For Na2TaNbO6 (P4/mmm), find the biaxial strain in the (001) plane that gives a density of 5.763 g/cm³, within 0.010 g/cm³. Method PBE, program VASP 6.6.1. Choice of setting is restricted to -3, -2, -1 and 0 %.

Start at 0 %, giving 5.488 g/cm³. So far the value is too low. It is known that stretching a crystal usually lowers its density, so the next run uses −1 % and gives 5.580 g/cm³. By a linear estimate the target lies at about −3.0 %. Next run at −3 %, the nearest setting: 5.769 g/cm³. This is within tolerance, and the search ends after three runs.